Problem: for RuSi (P2_13), which biaxial strain in the (001) plane brings the strain normal to the plane to -1.496 % within 0.200 %? Each trial is a PBEsol calculation in the unnamed plane-wave code. The search is restricted to -1.5, -0.75, +0.75 and +1.5 %, since no other settings can be run.

Run 1, at +0.75 %, gives -0.800 %. Because a crystal that is stretched in a plane usually gets thinner across it, a result that is too high calls for +1.5 % next. It gives -1.504 %. This matches -1.496 % within the tolerance, which ends the search.